The mean nearest-neighbour distance of InSiPb (P6_3/mmc) is to be brought to 3.0701 Å, with a tolerance of 0.0020 Å, by varying the pressure. All values are obtained from MACE-MPA-0 calculations in MACE. Only a limited set of settings is available for the calculations, namely 0, 0.5, 1 and 1.5 GPa.

A first run is made at 0 GPa, and a value of 3.0874 Å is obtained. It is known that pressure usually brings the atoms closer together. With the current value too high, the setting is therefore moved to 0.5 GPa, and 3.0761 Å is obtained. From a linear estimate based on the last two results, the target should be reached near 0.77 GPa. The run is therefore made at 1 GPa, the closest setting available, and 3.0652 Å is obtained. Between 0.5 GPa and 1 GPa, which are neighbours among the available settings, the result passes through 3.0701 Å. Neither value is within the tolerance, however. The setting 1 GPa comes closest, giving 3.0652 Å. If a straight line is drawn between the two results, the target is met at about 0.78 GPa.